# Finding the pressure that gives Mg2Ge (antifluorite) a chosen volume per atom

We want the volume per atom of Mg2Ge (antifluorite) at 21.1 Å³, within 0.1 Å³. Calculations with LDA in CP2K 2026.2 tell us which pressure achieves this. The answer has to come from a fixed set of settings, because runs are possible only at 0, 1.5, 3 and 4.5 GPa.

The first run, at 4.5 GPa, gives 19.8 Å³. The last value is too low, and pressure lowers the volume per atom. So we step to 3 GPa, where the calculation returns 20.2 Å³. A linear estimate from the last two runs points to about -0.4 GPa. We run at 0 GPa, the closest setting we have, and get 21.3 Å³. The runs at 0 GPa and 3 GPa lie on either side of the target. We therefore calculate at 1.5 GPa and find 20.7 Å³. We find no setting within the tolerance. The results for 0 GPa and 1.5 GPa enclose the target, 21.1 Å³, and 0 GPa lies closest at 21.3 Å³. Drawing a straight line between the two, we estimate the target at about 0.5 GPa.